The search covers 8 crystals that contain cadmium for a volume per atom of 21.863 Å³ ± 0.300 Å³. Each candidate is calculated separately with optB88-vdW in CP2K. Known mean atomic mass for all candidates is listed below.

| candidate | structure | mean atomic mass (u) |
|---|---|---|
| Cd3SeS2 | C2/m | 80.05 |
| CaCd2As2 | P-3m1 | 82.95 |
| CdS | P6_3mc | 72.23 |
| Cd3PbSe4 | Pm-3m | 107.54 |
| ZnCdTeSe | R3m | 96.09 |
| HgCdSe2 | P3m1 | 117.74 |
| Sr3CdO4 | Pm-3m | 54.91 |
| CdSnS2 | P4/mmm | 73.81 |

For crystals that contain cadmium, earlier results link a higher mean atomic mass to a larger volume per atom in most cases. This trend guides which candidate comes next.

1. The search starts with HgCdSe2: volume per atom is 30.628 Å³.
2. Cd3SeS2 follows, chosen for its lower mean atomic mass of 80.05 u. Result: 22.054 Å³.

This is close enough to 21.863 Å³. The crystal sought has been found after two runs.